Selecting among crystals that contain nitrogen by longitudinal speed of sound

One candidate at a time, PBEsol calculations in VASP give the longitudinal speed of sound of 11 crystals that contain nitrogen, until one reaches 9.01 km/s within 0.10 km/s.

Earlier calculations provide the volume per atom for the candidates as follows.

```
candidate  structure  volume per atom (Å³)
Zr2PN         P4/mmm                 15.04
ZnMoN2      P6_3/mmc                  9.68
Mg4VN4         P-43m                 12.11
YSc4N5          I4/m                 11.84
Li4IN           R-3m                 15.25
ZrV3N4         Pm-3m                  9.46
TaNb2VN4        Pmm2                 10.13
YSc2GaN4        Cmmm                 11.57
Ti3AlN4        Pm-3m                  9.14
InAlN2           R3m                 12.89
LiAgGeN2       P-4m2                 11.85
```

The choice of candidate follows a trend from earlier results for crystals that contain nitrogen: where the volume per atom is larger, the longitudinal speed of sound is mostly lower.

The search starts with LiAgGeN2, which gives 5.61 km/s. The result lies below the target. Next is Ti3AlN4, whose volume per atom of 9.14 Å³ is smaller, and the calculation gives 10.31 km/s. Linear estimate from the last two results: a volume per atom of about 9.89 Å³. Nearest candidate left: ZnMoN2, with 9.68 Å³, giving 7.26 km/s. Drawing a straight line through the last two results places the target near a volume per atom of 9.37 Å³. Next is ZrV3N4 (9.46 Å³), which gives 9.04 km/s. This crystal meets the target of 9.01 km/s, found after four runs.